For Al2Ga5InSe8 (P3m1), the task is to find the biaxial strain in the (0001) plane at which the volume per atom comes to 25.1 Å³, give or take 0.1 Å³. The runs were done with PBE+D3(BJ) in GPAW 26.7.0. Since the calculations can only be done at -3, -1.5, 0, +1.5 and +3 %, the question really comes down to which of these settings gets closest.

A first run at +3 % gives 26.2 Å³. The current result is too high, and stretching a crystal usually gives it more volume. Putting those two together, the next setting to try was +1.5 %. It gave 25.7 Å³. From the last two runs, a linear estimate gives about -0.3 %. Taking the nearest available setting, 0 %, the result is 25.1 Å³. This is close enough to the target of 25.1 Å³, and the search ends after three runs.